For Sr2HfTiO6 (Amm2), the biaxial strain in the (100) plane is varied until the strain normal to the plane equals 1.90 % within 0.20 %. Each run uses MACE-MPA-0 in MACE 0.3.16. The settings at which a run can be performed are -3, -1.5, +1.5 and +3 %, and no intermediate values are available.

The first run, at +3 %, gives -1.72 %. The current value is too low. Since a crystal that is stretched in a plane usually gets thinner across it, the next run moves to +1.5 %, which gives -0.87 %.

The last two runs define a straight line that meets the target at about -3.4 %. At -3 %, the nearest setting available, the result is 1.80 %. The value is within the tolerance. The search ends.